Which of 12 crystals of space group P3m1 that contain selenium has a band gap of 0.36 eV, within 0.05 eV? The band gap is calculated with PBEsol in Quantum ESPRESSO, one candidate at a time.

Below are the candidates with their formation energy, taken from earlier calculations.

```
candidate     formation energy (eV/atom)
Cd8Te4SeS3                         -0.45
Cd2HgSeS2                          -0.46
Mg5HgTe4Se2                        -0.81
MgZn5Se6                           -0.75
CaZnCdSe3                          -0.92
Mg2Hg4Te3Se3                       -0.42
LiSbSe2                            -0.52
NiCuSe2                            -0.16
Zn6Cd2SeS7                         -0.73
Mg4TeSe3                           -1.10
ZnCdSe2                            -0.58
Cd4Hg4Te7Se                        -0.25
```

The choice is guided by earlier results. For crystals of space group P3m1 that contain selenium, a higher formation energy mostly means a smaller band gap.

First comes MgZn5Se6. The calculated band gap is 1.32 eV.

Above target. We move to a higher formation energy and calculate Cd4Hg4Te7Se, at -0.25 eV/atom. This gives 0.00 eV.

A straight line through the two latest results hits the target at a formation energy of roughly -0.39 eV/atom. The best match left is Mg2Hg4Te3Se3 with -0.42 eV/atom. Its value is 0.00 eV.

This is too low. The next candidate should have a lower formation energy. ZnCdSe2, at -0.58 eV/atom, gives 0.63 eV.

A straight line through the last two results puts the target at a formation energy of about -0.51 eV/atom. Of the remaining candidates, LiSbSe2 comes nearest, at -0.52 eV/atom. It gives 0.38 eV.

The result matches the target within the tolerance. The search ends with this crystal after five runs.